Which strain along [111] under uniaxial stress brings the transverse strain of ZnS (zinc blende) to -0.130 %, within 0.020 %? Calculations with PET-MAD-S 1.6 in UPET 0.3.1 can answer this. It should be said that the calculations are restricted to -1, -0.5, +0.5 and +1 %.

At +1 %, the calculation gives -0.238 %. Because a crystal that is stretched in one direction usually shrinks across it, and the current value is too low, the appropriate next step is -0.5 %. The run there gives 0.115 %. Drawing a straight line through the two most recent points puts the target near +0.54 %, so the next run is at +0.5 %, the closest setting available, and it yields -0.123 %. With the result inside the tolerance, the search stops at this point.